The task is to find, among 9 crystals of 5 elements, a crystal whose band gap is 1.76 eV within 0.05 eV. We use HSE06+D3(BJ) in VASP 6.6.1 and calculate one candidate after the other. Before these calculations, all structures were relaxed with r2SCAN+D3(BJ). For every candidate, the mean atomic mass is known in advance. Here are the values:

| candidate | mean atomic mass (u) |
|---|---|
| Bi3SbTe3SeS2 (Cm) | 127.46 |
| TiSn2TeSeS4 (Cm) | 68.90 |
| Cu2Bi2SeSO2 (P4mm) | 86.01 |
| H10C14SNO (P2_1/c) | 8.90 |
| Bi4Sb4Te5SeS6 (Pm) | 111.61 |
| H2C5S2BrN2 (P2_1/c) | 19.51 |
| Bi3SbTeSe3S2 (Cm) | 117.73 |
| Bi2Sb2TeSe2S3 (Pm) | 104.32 |
| Bi3SbTe2Se2S2 (Cm) | 122.60 |

Earlier results for crystals of 5 elements show that those with a higher mean atomic mass mostly have a smaller band gap. We use this to guide the choice.

The first candidate is Bi3SbTe3SeS2, and its band gap comes out as 0.62 eV. Too low. Next is TiSn2TeSeS4, whose mean atomic mass is lower, at 68.90 u. Its result is 0.00 eV. The result for TiSn2TeSeS4 is further off, although the rule of thumb said otherwise. This shows that the mean atomic mass does not tell the whole story. We go on. Since we are below the target, we move to a lower mean atomic mass and try H10C14SNO, with a mean atomic mass of 8.90 u. This gives 1.78 eV. This lies within the tolerance of the target, so we have found our crystal.